Tuning the volume per atom of CuCl (wurtzite) by changing the share of Cl replaced by Br

Our goal was a volume per atom of 21.727 Å³, within 0.200 Å³, for CuCl (wurtzite). The question was which share of Cl replaced by Br gave this, and we found out by calculation with PBE in VASP. We restricted ourselves to 0, 16.7, 50, 83.3 and 100 %, because no calculations could be carried out at any other setting.

The first run, at 0 %, gave 19.966 Å³. We had started at one end of the range, and the result there was already too low. Because no setting lay further out on that side, the search could only continue in the other direction. The next run used 16.7 % and returned 20.525 Å³. Using a linear estimate from the last two runs, we expected the target at about 53 %. The run at 50 %, the nearest available setting, gave 21.664 Å³. That result fell within the tolerance of the target, and we ended the search after three runs.